Target density for HgAs2O6 (P-31m): search over biaxial strain in the (0001) plane

Calculations with PET-OMat-S in UPET 0.3.1 are used to determine the biaxial strain in the (0001) plane at which the density of HgAs2O6 (P-31m) equals 6.74 g/cm³, within 0.01 g/cm³. Runs can be performed at 0, +0.75, +1.5 and +2.25 %, and at no other setting.

A first calculation at +2.25 % gives 6.65 g/cm³. It is known that stretching a crystal usually lowers its density. As the value was too low, the search moved to +1.5 %, and the result was 6.70 g/cm³. From a straight line through the two latest runs, the target lies at about +0.90 %. The nearest setting available is +0.75 %. It gives 6.76 g/cm³. The target of 6.74 g/cm³ falls between the results for +0.75 % and +1.5 %, which are neighbouring settings. Both results miss it by more than the tolerance. The nearest is +0.75 %, which gives 6.76 g/cm³. On a straight line between the two, the target corresponds to roughly +1.00 %.

The runs described above are given in the table below in chronological order.

```
strain (%)  density (g/cm³)
2.25                   6.65
1.5                    6.70
0.75                   6.76
```